# Selecting from crystals of three elements by volume per atom

Problem: which of the 10 crystals of three elements has a volume per atom of 32.41 Å³, to within 0.70 Å³? The volume per atom is calculated with PET-MAD-S 1.6 in UPET, one candidate at a time.

The table gives the known mean atomic mass of each candidate.

```
candidate,mean atomic mass (u)
Hg2TeSe (R3m),151.9
CoAgO2 (P6_3/mmc),49.7
Mg3BN3 (P4/mmm),18.0
InPd4Ge (P-6m2),102.2
Al6AsP5 (Pmm2),32.6
LiZnP (half-Heusler),34.4
Y4P2S3 (P-43m),57.1
ScTaO4 (P2/c),48.3
PdIrGe (P4/nmm),123.8
Ge2SiN4 (P2_1/m),32.8
```

Earlier results suggest that, for crystals of three elements, a higher mean atomic mass usually comes with a larger volume per atom, so we choose accordingly.

The calculation for Al6AsP5, taken first, gives 20.89 Å³.

The result is too low, so a crystal with a higher mean atomic mass comes next: InPd4Ge, with a mean atomic mass of 102.2 u. It gives 15.84 Å³.

The result for InPd4Ge moved away from the target, against the rule of thumb, so the mean atomic mass is not all that counts. The search continues. Since the value falls short of the target, we choose a higher mean atomic mass: Hg2TeSe (151.9 u), which gives 32.66 Å³.

That is close enough to the target, so this crystal is the answer.